Tuning the volume per atom of CoNiSi4 (R-3m) by strain along [11-20] under uniaxial stress

I need the strain along [11-20] under uniaxial stress at which CoNiSi4 (R-3m) has a volume per atom of 12.713 Å³, with a tolerance of 0.010 Å³. To find it I ran PBEsol calculations in VASP at several settings. I can run the calculation at -2, -1, 0, +1 and +2 % and at no other setting.

A first calculation at 0 % yields 12.663 Å³. It is known that stretching a crystal usually gives it more volume. The value I have is too low, so I stepped to +1 % on the appropriate side and obtained 12.716 Å³. That is within tolerance, so I stopped there. An interpolation between the runs puts the exact value of 12.713 Å³ at about +0.94 %.